## In2O3 (R-3c): finding the biaxial strain in the (11-20) plane that gives the wanted mean nearest-neighbour distance

For In2O3 (R-3c), which biaxial strain in the (11-20) plane gives a mean nearest-neighbour distance of 2.1355 Å? A result within 0.0004 Å counts. We find out with PBEsol in VASP. Pick from -1, 0, +1 and +2 %. Those are the only settings we can run.

The first run, at 0 %, gives 2.1330 Å. The last value was too low. Since stretching a crystal usually moves its atoms apart, the right move is toward +1 %. The result there is 2.1348 Å. That step went the right way, but not far enough. The next run is at +2 %, further on. It gives 2.1366 Å. The target of 2.1355 Å is bracketed by +1 % and +2 %, which are neighbouring settings. Both results still fall outside the tolerance. We report +1 % as the closest, with 2.1348 Å. If we draw a straight line between the two results, the target sits at about +1.4 %.